The aim is to find the share of Pt replaced by Ni at which Pt2Si (P-62m) has a lattice parameter c of 3.52 Å (tolerance 0.04 Å). Calculations were run with PBEsol in VASP 6.6.1. The available settings are limited to 0, 33.3, 50, 83.3 and 100 %.

The search begins at 100 %, which yields 2.70 Å. An undershoot at the very first run, which used the outermost setting, leaves a single direction open. Moving one step in that direction, to 50 %, gives 3.23 Å. The last two runs, joined by a straight line, point to about 23 %. Taking the nearest available setting, 33.3 %, gives 3.43 Å. The direction was correct but the step too short. A run at 0 % returns 3.54 Å. The result falls within the tolerance, which completes the search.